### Finding the share of Sb replaced by Bi that gives B2SbAs (P-4m2) a chosen band gap

The band gap of B2SbAs (P-4m2) is to be brought to 0.83 eV, within 0.02 eV, by choosing the share of Sb replaced by Bi. PBEsol calculations in GPAW 26.7.0 are used. The calculations used structures relaxed beforehand with PBE. The possible settings are 0, 25, 50, 75 and 100 %. Values between them were not calculated.

The first run, at 75 %, gives 0.48 eV. This is too low. One run does not show which way to go. A second run is made at 50 %. It gives 0.57 eV. The step went in the right direction but fell short. At 25 %, further along, the value is 0.76 eV. The last step went the right way but not far enough. The next run is at 0 %, further on. It gives 0.83 eV. This is within the tolerance, and the search ended.